## Search over biaxial strain in the (001) plane for a target density in CoNi3Si2 (P2_1/m)

The question for this part of the work was at what biaxial strain in the (001) plane the density of CoNi3Si2 (P2_1/m) comes to 7.540 g/cm³, within 0.020 g/cm³. We answered it with PBEsol calculations in VASP. Our runs are restricted to 0, +1.2, +2.4 and +3.6 %, which means any answer must come from among these points.

Our starting point was 0 %, where the calculation gave 7.644 g/cm³.

The value obtained so far was too high, and since stretching a crystal usually lowers its density, the search moved to +2.4 %, which gave 7.442 g/cm³.

A linear estimate from the latest two points places the target at roughly +1.2 %, and the run at the nearest setting, +1.2 %, returned 7.543 g/cm³.

The result matches the target of 7.540 g/cm³ within the tolerance, and with three runs made the search was finished.